Setting the Fermi velocity of Sn (I4_1/amd) through the strain along [001] under uniaxial stress

For Sn (I4_1/amd), a Fermi velocity of 12.71 ×10⁵ m/s is wanted, within 0.01 ×10⁵ m/s. The strain along [001] under uniaxial stress that gives it is found from LDA+SOC calculations in the unnamed code. Runs are possible only at -1, -0.5, 0, +0.5 and +1 %.

The starting point is 0 %. There, 12.65 ×10⁵ m/s is found.

This result is too low. To find the direction, a second run is needed. At +1 %, it gives 12.54 ×10⁵ m/s.

By a linear estimate, about -0.55 % is needed. This is rounded to -0.5 %. There, 12.71 ×10⁵ m/s is obtained.

The tolerance is met, so no further runs are needed.